## Searching among crystals that contain zinc for a crystal with a chosen formation energy

Calculations at the r2SCAN+rVV10 level in VASP 6.6.1 are used here to find, one by one, which of 9 crystals that contain zinc has a formation energy of -0.5501 eV/atom, within 0.0500 eV/atom. Each candidate comes with a known mean atomic mass, listed here.

```
candidate          mean atomic mass (u)
ZnSnS2 (P-6m2)                    62.05
Zn2CrSe4 (P-42m)                  71.23
ZnCuO2 (P4mm)                     40.23
ZnSn4PbN2 (P-6m2)                 96.93
ZnGe4PbN2 (P-6m2)                 73.89
ZnPbTeSe (P3m1)                  119.79
Zn4Te3S (P-43m)                   84.55
Zn4TeS3 (P-43m)                   60.66
MgZn2CdSeS3 (Cm)                  55.33
```

In earlier results for crystals that contain zinc, mean atomic mass and formation energy mostly rise together: a higher mean atomic mass goes with a higher formation energy. This guides the choice. For the first candidate, ZnPbTeSe, the formation energy comes out at -0.4469 eV/atom. Since the result is too high, ZnSn4PbN2 is chosen next for its lower mean atomic mass of 96.93 u, and it gives 0.3114 eV/atom. The result for ZnSn4PbN2 moved away from the target, against the rule of thumb, so mean atomic mass is not all that counts. The search goes on. Since the result is above the target, MgZn2CdSeS3 is chosen next for its lower mean atomic mass of 55.33 u. Its result is -1.0642 eV/atom. Joining the last two results by a straight line gives a mean atomic mass of about 70.88 u. Zn2CrSe4, with 71.23 u, is nearest among those left and yields -0.5177 eV/atom. Here the result is within the tolerance around the target -0.5501 eV/atom, so this is the crystal sought.